In this part I wanted to find out at which pressure the product of resistivity and mean free path of Ru (hcp) reaches 4.534 ×10⁻¹⁶ Ω m², within 0.004 ×10⁻¹⁶ Ω m². To answer this I ran calculations with PBEsol in GPAW. Only 0, 2.5, 5, 7.5 and 10 GPa could be used as settings in my runs.

The first calculation was at 0 GPa, and the result was 4.560 ×10⁻¹⁶ Ω m².

Since I had started at one end of the range and the result was too high, I could only move in one direction. I chose 2.5 GPa next, and it gave 4.536 ×10⁻¹⁶ Ω m².

Because this result is within the tolerance of the target, I did not need any further runs.